# Finding the pressure at which Ca2TiSnO6 (Pmm2) reaches a chosen lattice parameter b

For Ca2TiSnO6 (Pmm2), the question is what pressure gives a lattice parameter b of 7.7113 Å, within 0.0090 Å. Runs at different settings were calculated in VASP 6.6.1 with PBEsol. No settings other than 0, 4, 8 and 16 GPa can be used in the calculations.

The first run, at 0 GPa, gives 7.8000 Å.

Because pressure usually shortens the lattice parameters, and the value at this point is too high, it makes sense to move to 8 GPa. This run gave 7.7071 Å.

With this value inside the tolerance, the search is finished.

If the runs are interpolated, the setting for exactly 7.7113 Å comes out as about 7.64 GPa.